Using PBEsol in VASP, we search for the biaxial strain in the (001) plane that brings the density of ZrHf2TiO8 (Pm) to 7.822 g/cm³, accepting any result within 0.010 g/cm³. Only the settings -2.4, -1.6, -0.8 and 0 % are available for runs.

Our first calculation was done at -2.4 %. It gives 8.046 g/cm³. Our current value was too high. Physics helps here: stretching a crystal usually lowers its density. That fixes the side of the next setting, -1.6 %, and the run there gave 7.971 g/cm³. Drawing a straight line through the last two results puts the target at roughly -0.01 %. The next run was therefore at 0 %, the nearest available setting, and gives 7.829 g/cm³. That meets the target of 7.822 g/cm³ within the tolerance, which ends the search after three runs.